At what biaxial strain in the (0001) plane does ZrCrCN (R3m) arrive at a maximum atomic spin moment of 2.10 μB, give or take 0.01 μB? The search below answers this with PBE calculations in GPAW. Before these calculations, the crystal structures had been relaxed with a different method, PBEsol. Runs are available at -1.5, -1, -0.5 and 0 % and at no other settings.

Starting at −1.5 %, the calculation returns 2.05 μB. Since the opening run was already at an extreme setting and fell short, the search could only move in one direction from there. It turned next to −1 %, which yields 2.08 μB. Fitting a straight line to the last two points puts the target near −0.67 %. At −0.5 %, the nearest setting available, the result is 2.10 μB. That falls inside the tolerance, which brings the search to a close.